**Searching among films that contain bismuth for a given ionisation energy**

Among 12 films that contain bismuth, we look for one with an ionisation energy of 4.370 eV, within 0.100 eV. The ionisation energy is calculated with HSE06 in the unnamed plane-wave code for one candidate after another.

For each candidate, the table lists the band gap from earlier calculations.

```
candidate,crystal structure,film,band gap (eV)
Bi2SeO6(110),Ccce,8.0 Å,4.03
Bi2SO2(100),Pnnm,3.8 Å,2.55
LaBiTeO2(100),I4mm,4.0 Å,2.28
Sr2ScBiO6(11-20),R-3,8.7 Å,2.76
InBiO3(11-20),R3c,8.8 Å,3.69
GaBiTeO6(11-20),P312,5.2 Å,3.81
LaBiO4(001),C2/c,8.3 Å,2.36
BiVO4(101),I4_1/a,4.7 Å,4.60
NbBiO4(110),Cmc2_1,3.8 Å,4.37
GaBiO3(001),Pcca,9.9 Å,2.89
Sr2ZnBiP(010),P2_1/m,4.5 Å,1.60
SrAgBiSe3(010),P2_1/m,10.4 Å,2.16
```

A useful guide comes from earlier results for films that contain bismuth. Those with a larger band gap mostly have a higher ionisation energy, so we pick candidates with this in mind. Our first candidate, NbBiO4(110), has an ionisation energy of 7.878 eV. This is too high, so we turn to a crystal with a smaller band gap: Sr2ZnBiP(010), whose band gap is 1.60 eV. It gives 4.328 eV. That is close enough to the target of 4.370 eV, so this crystal is our answer.